## Worked example: choosing among crystals that contain selenium by density

In this exercise we search among 15 crystals that contain selenium for one whose density is 6.4 g/cm³ within 0.2 g/cm³. Each candidate is calculated in turn with PBE+D3(BJ) in GPAW. The mean atomic mass is already known for every candidate and is listed in the table below.

| candidate | structure | mean atomic mass (u) |
|---|---|---|
| Al2SeS | P2_1/m | 41.2 |
| Bi4TeSe3S2 | Cm | 126.5 |
| TaNbSe2S2 | P-6m2 | 82.7 |
| Sn3Se4S2 | R3 | 81.8 |
| HgCdSe2 | R3m | 117.7 |
| NbWTeSe3 | P3m1 | 106.9 |
| NbBiSe2S2 | Pm | 87.3 |
| Mo4TeSeS6 | P3m1 | 65.2 |
| Re2SeS3 | P3m1 | 91.3 |
| HfSeS | R3m | 96.5 |
| In2Se3 | P3m1 | 93.3 |
| GaInSe2 | Pm | 85.6 |
| Ga8SeS7 | P3m1 | 53.8 |
| WSe2 | P6_3/mmc | 113.9 |
| Nb2W2SeS7 | P3m1 | 71.4 |

Among crystals that contain selenium, earlier results show that a higher mean atomic mass mostly goes with a higher density. This trend helps us decide which candidate to try next.

We start with HgCdSe2, for which the calculation gives 6.7 g/cm³. This is too high, so we turn to a crystal with a lower mean atomic mass: WSe2, whose mean atomic mass is 113.9 u. It gives 9.6 g/cm³. With WSe2 the value moved the wrong way, which shows that the mean atomic mass is not the only thing that matters. We carry on. We are above the target and therefore move to a lower mean atomic mass. For Nb2W2SeS7, at 71.4 u, we find 6.5 g/cm³. The result meets the condition, so this is the crystal sought, found after three runs.